I looked for a crystal among 12 crystals that contain silicon with a band gap of 5.2 eV, within 0.1 eV, calculating the band gap for one candidate at a time with MS2 in GPAW. Prior to these calculations, the crystal structures were relaxed with r2SCAN.

I used the already known mean atomic masses of the candidates, collected in the following table.

| candidate | structure | mean atomic mass (u) |
|---|---|---|
| Si5Ge6Pb | P3m1 | 65.3 |
| IrSi | Pnma | 110.2 |
| Si11Ge5 | Pm | 42.0 |
| SiGe | Imm2 | 50.4 |
| SiGe | P3m1 | 50.4 |
| Si7Ge | R-3m | 33.7 |
| TiNbSi4 | P2_1/m | 42.2 |
| SiGe5 | P3m1 | 65.2 |
| HgSiSbAs | I2_12_12_1 | 106.3 |
| Si2GeSnO8 | Imm2 | 31.3 |
| Si2GeO6 | C222 | 25.0 |
| SnSiO4 | Cmmm | 35.1 |

To choose among the candidates, I relied on earlier results for crystals that contain silicon: in these, the band gap is mostly smaller where the mean atomic mass is higher.

Starting with SiGe (P3m1), I obtain 0.8 eV. Since the result falls short of the target, the next candidate has a lower mean atomic mass. I took Si2GeO6 (25.0 u) and obtained 5.1 eV. With this result, the crystal meets the target value 5.2 eV, and no further candidates were needed.